# Selecting from crystals of two elements by mean nearest-neighbour distance

Which of 11 crystals of two elements has a mean nearest-neighbour distance of 2.6109 Å, within 0.0300 Å? The mean nearest-neighbour distance is calculated for one candidate at a time with PET-MAD-S 1.6 in UPET.

Below, each candidate appears with its known mean atomic mass.

| candidate | mean atomic mass (u) |
|---|---|
| InTl (Imma) | 159.6 |
| Ga3Cd5 (Pmmm) | 96.4 |
| Ru9Mo (P-6m2) | 100.6 |
| Ag2Te (P2_1/c) | 114.4 |
| HfGe (P-3m1) | 125.6 |
| Ge3C (C2/m) | 57.5 |
| Al4Br7 (R-3m) | 60.7 |
| HgTe (NiAs type) | 164.1 |
| MgCd3 (Cu3Au type) | 90.4 |
| WSi2 (I4/mmm) | 80.0 |
| VSi2 (P6_222) | 35.7 |

Guiding the choice is a trend seen in earlier results for crystals of two elements: a higher mean atomic mass mostly goes with a larger mean nearest-neighbour distance.

A first calculation, for Ge3C, yields a mean nearest-neighbour distance of 2.0175 Å. Too low. Moving to a higher mean atomic mass, the next choice is HfGe (125.6 u), which yields 2.6052 Å. With this crystal found, the search is complete after two runs.